**Matching a wanted maximum zone-centre phonon frequency without LO shift with one of the crystals of space group P4/mmm that contain tantalum**

Here the search runs over crystals, not settings: 11 crystals of space group P4/mmm that contain tantalum, each calculated in turn with PBE in SIESTA 5.4.2, until one has a maximum zone-centre phonon frequency without LO shift of 139.3 cm⁻¹ within 30.0 cm⁻¹.

We start from the volume per atom values of the candidates, which come from earlier calculations:

| candidate | volume per atom (Å³) |
|---|---|
| Ba2TiTaO6 | 13.6 |
| Na2TaNbO6 | 12.6 |
| TaAlCo2 | 13.0 |
| HfTa | 20.3 |
| ScTa | 20.2 |
| TaPb2BiO6 | 15.9 |
| TiTaRu2 | 15.3 |
| TiTaAl6 | 16.0 |
| Sr2HfTaO6 | 13.8 |
| TaCo2Ru | 13.0 |
| HfTaC2 | 11.8 |

For crystals of space group P4/mmm that contain tantalum, earlier results suggest that the maximum zone-centre phonon frequency without LO shift is mostly lower when the volume per atom is larger. We let this guide the search.

We start with Ba2TiTaO6. Its maximum zone-centre phonon frequency without LO shift comes out as 581.4 cm⁻¹. Since the value is too high, the next candidate has a larger volume per atom: ScTa with 20.2 Å³, giving 135.7 cm⁻¹. This crystal meets the target within the tolerance, and the search ends after two runs.